This entry tracks a search for the pressure that brings the minimum direct gap of H15C14SO (P-1) to 2.400 eV, within 0.030 eV, using DD-RSH-CAM calculations in the unnamed plane-wave code. Structures were relaxed with r2SCAN+D3(BJ) first, and the properties were then calculated on those fixed structures with a different method. Calculations are available only at the following settings: 0, 1, 2 and 4 GPa.

The search begins at 0 GPa, which gives 2.743 eV.

The first run sat at one end of the available settings and its value came out too high. That leaves only the settings on one side, so the next run uses 2 GPa, which gives 2.382 eV. That is close enough to the target of 2.400 eV, and the search ends.